Matching a required maximum atomic spin moment among films with (110) faces

Calculations with PBE in GPAW, made for one candidate at a time, are to find which of 14 films with (110) faces has a maximum atomic spin moment of 0.808 μB, within 0.100 μB. The density of states near the Fermi level of every candidate is known from previous calculations and is collected in the following table.

| candidate | crystal structure | film | DOS within 0.2 eV of the Fermi level (states/eV per atom) |
|---|---|---|---|
| Ni2AuIr(110) | Pmmm | 6.5 Å | 1.52 |
| FeCoNi2(110) | Pmm2 | 8.1 Å | 1.09 |
| FePd(110) | P4/mmm | 11.5 Å | 0.88 |
| CrAu4(110) | I4/m | 9.2 Å | 0.49 |
| Al2CoPtRu2(110) | P4mm | 4.1 Å | 1.08 |
| FeMo(110) | – | 9 Å, Fe at the surface | 1.04 |
| Mn2CoO3(110) | – | 9 Å, Co at the surface | 0.60 |
| Mn2ZnAl(110) | P4/mmm | 5.8 Å | 0.73 |
| FeCoPt2(110) | Pmmm | 4.4 Å | 1.05 |
| Ni5Pt(110) | Pmmm | 4.2 Å | 1.85 |
| MnO(110) | rock salt | 4.7 Å | 0.61 |
| Nb3V2(110) | – | 12 Å, V at the surface | 1.37 |
| FeCoB(110) | Fmmm | 3.6 Å | 0.79 |
| CoAu(110) | P4/mmm | 5.9 Å | 1.57 |

The choice of candidates rests on earlier results for films with (110) faces: in these, a higher density of states near the Fermi level usually comes with a smaller maximum atomic spin moment.

First, Mn2CoO3(110) is calculated. Its maximum atomic spin moment comes out as 4.123 μB. Too high a result calls for a higher density of states near the Fermi level. The choice falls on Ni5Pt(110), whose density of states near the Fermi level is 1.85 states/eV per atom, and it gives 0.806 μB. With this result the search is complete after two runs, and this crystal is the one sought.